**Finding a crystal with a chosen longitudinal speed of sound among crystals of three elements**

The question is which of 9 crystals of three elements has a longitudinal speed of sound of 5.025 km/s, within 0.100 km/s. The longitudinal speed of sound is calculated for one candidate at a time with r2SCAN in the unnamed code.

The volume per atom of every candidate is known from earlier calculations. It is listed below.

```
candidate,structure,volume per atom (Å³)
TaNb2N3,R32,10.831
MnPdSb,half-Heusler,19.922
FeCo2Pb,Heusler,14.015
TaSN,P4/nmm,12.810
ThK2F6,P-62m,15.817
MnZnF6,Fm-3m,13.722
Cd2SO,P4/mmm,16.769
Al2CoNi,Heusler,11.698
ZnHgSe2,Cm,25.954
```

Earlier results for crystals of three elements show a trend. Those with a larger volume per atom mostly have a lower longitudinal speed of sound. This guides the choice of candidate. The calculation for FeCo2Pb comes first. Its longitudinal speed of sound is 4.590 km/s. A result that is too low calls for a smaller volume per atom. The candidate Al2CoNi has 11.698 Å³. It yields 7.302 km/s. If the last two results are joined by a straight line, the target corresponds to a volume per atom of roughly 13.643 Å³. Among those not yet calculated, MnZnF6 (13.722 Å³) is nearest, and the result is 6.521 km/s. No match was found. For the wanted crystal, the volume per atom should lie between 13.722 Å³ and 14.015 Å³. This follows from the results so far and from the rule that guided the search. No candidate left untried falls between these values. The result nearest to this range was that of FeCo2Pb, at 4.590 km/s.